Choice of thickness of a film with (110) faces to reach a specified mean nearest-neighbour distance for AuPd (CsCl type)

This section determines, by EAM calculations in LAMMPS, the thickness of a film with (110) faces that brings the mean nearest-neighbour distance of AuPd (CsCl type) to 2.7082 Å with a tolerance of 0.0010 Å. It should be borne in mind that the workflow permits runs at 6.8, 9.1, 11.4 and 13.7 Å alone.

Starting at 11.4 Å yields 2.6990 Å. The value is too low. With only one point there is no indication of direction, so a second run follows at 9.1 Å, giving 2.6857 Å. Reversing direction after a step the wrong way, a run at 13.7 Å gives 2.7080 Å. The target is reached to within tolerance, and the search ends.